We looked for the biaxial strain in the (001) plane at which ZnCd2S3 (C2) has a volume per atom of 22.852 Å³, to within 0.030 Å³, using PBEsol in GPAW. Calculations could be set up at -1, 0, +1 and +2 % and at no other settings.

We started at 0 %, which gave 22.659 Å³.

Because stretching a crystal usually gives it more volume and the last result was too low, the next setting followed directly: +1 %. Its run gave 22.837 Å³.

This was close enough to 22.852 Å³, which ended the search after two runs.